For FeCl3 (ReO3 type), the density depends on the pressure. Using PBEsol in VASP 6.6.1, we search for the pressure that gives 2.83 g/cm³, within 0.02 g/cm³. Consider only 0, 2, 4, 6 and 8 GPa, since runs at any other setting are not possible here.

Start with 2 GPa. The result is 2.74 g/cm³. With the value too low, the next setting is chosen on the side indicated by the fact that pressure raises the density. This is 4 GPa, and the result is 2.83 g/cm³. The tolerance is satisfied, and the search is complete.